Here I looked for the strain along [1-100] under uniaxial stress that gives W4Te3Se5 (P3m1) a mean nearest-neighbour distance of 2.578 Å, allowing a deviation of 0.001 Å. All runs used PET-OMat-S+D3(BJ) in UPET. Keep in mind that we can only run the calculations at -2.25, -1.5, -0.75 and 0 %, so the answer has to be one of those settings.

A first run at -2.25 % gives 2.573 Å.

The current result is too low, and stretching a crystal usually moves its atoms apart. Putting those two together, the next setting to try was -0.75 %. It gave 2.583 Å.

The last two points, joined by a straight line, hit the target at about -1.50 %. The nearest setting to that is -1.5 %, which comes out at 2.578 Å.

That is close enough to 2.578 Å, so no further runs were needed.